At what biaxial strain in the (001) plane does WMoO6 (Cmcm) reach a mean nearest-neighbour distance of 1.792 Å, to within 0.001 Å? Calculations with LDA in SIESTA can settle this. The choice is limited to -4.5, -3, -1.5 and 0 %, so any answer has to be one of those.

I started at 0 %, which gives 1.816 Å. At this point the result is too high. The physics helps here: stretching a crystal usually moves its atoms apart. So -1.5 % is the sensible next step, and it returns 1.810 Å.

The last step helped but fell short, so the next run goes further, to -3 %. The result is 1.802 Å. Drawing a straight line through the last two points puts the target near -4.9 %. The closest setting I can use is -4.5 %, and it gives 1.792 Å. That meets the target within the tolerance, and the search ends here.